## Which of the crystals of space group P-3m1 has the wanted maximum atomic spin moment

This record follows a search through 10 crystals of space group P-3m1 for a maximum atomic spin moment of 4.2 μB, within 0.1 μB. Each candidate is calculated in turn with PBEsol, using Quantum ESPRESSO 7.5. We already have the density of states near the Fermi level of every candidate from earlier calculations. These values are:

| candidate | DOS within 0.2 eV of the Fermi level (states/eV per atom) |
|---|---|
| MnFe3Co2 | 0.9 |
| CrPdSb2 | 0.7 |
| MnCrTe2 | 0.6 |
| ZrCrN2 | 0.4 |
| Ni2Pt | 1.6 |
| Fe3Co2Ni | 1.2 |
| CrFe2 | 1.0 |
| MnZnSe2 | 0.3 |
| CrPtSb2 | 0.6 |
| VMnP2 | 0.7 |

Among crystals of space group P-3m1, a higher density of states near the Fermi level has mostly gone with a smaller maximum atomic spin moment in earlier results. We use this to pick the next candidate.

1. Starting with CrPtSb2, we obtain 3.0 μB.
2. Since the value falls short of the target, MnZnSe2 was taken next because of its lower density of states near the Fermi level of 0.3 states/eV per atom. The result is 4.2 μB.

That matches the target of 4.2 μB, so this crystal is the one sought.